### A search among crystals of space group I-4m2 for a crystal with a given band gap

The band gap of 10 crystals of space group I-4m2 is to be calculated with r2SCAN+rVV10 in the unnamed plane-wave code, one candidate at a time, until one meets 1.612 eV within 0.080 eV. The table below gives the known mean atomic mass of each candidate.

```
candidate    mean atomic mass (u)
Ga3As2P                      65.0
GeBi2Te2S2                  115.7
AlGa2In2P5                   55.1
Y5Sc3In4N12                  50.3
MgZn4S5                      44.6
MgZn4O5                      36.6
SrCu4PbO4                    61.3
MgZn4Te5                     92.4
SrTaNiAs2                    95.4
InAu2Pd                     153.8
```

For crystals of space group I-4m2, earlier results indicate that the band gap is mostly smaller where the mean atomic mass is higher, and the search made use of this.

The first candidate is GeBi2Te2S2, whose band gap comes out as 0.000 eV. Since the result lies below the target, we turn to a crystal with a lower mean atomic mass, namely AlGa2In2P5 (55.1 u), which yields 1.559 eV. Since this result lies within the tolerance, the crystal is the one sought, and no further candidates were needed.